## Finding the biaxial strain in the (001) plane that gives CuAu4 (C2/m) a set in-plane stress

At which biaxial strain in the (001) plane does the in-plane stress of CuAu4 (C2/m) come to −0.23 GPa, within 0.02 GPa? We find out with PET-OMat-S in UPET 0.3.1. We restrict the search to the settings we can compute, which are -1, -0.5, +0.5 and +1 %.

The search starts at −0.5 %, with a result of −0.08 GPa. Physics points the way here: more stretching needs more tensile stress. With the value too high, we pick −1 %. The result is −0.24 GPa. We are within the tolerance now, and the search stops after two runs.